At which thickness of a film with (010) faces does the band gap of MgZn2O3 (Imm2) reach 3.33 eV, within 0.01 eV? We answer this with HSE06 calculations in the unnamed code. Structures were taken from an earlier relaxation with PBE. Runs are possible only at 4.9, 9.8, 14.7 and 19.6 Å.

A first calculation at 14.7 Å yields 3.19 eV.

This lies below the target. A second setting, 9.8 Å, is tried to find the direction. The result is 3.34 eV.

This is within the tolerance, so the search ends.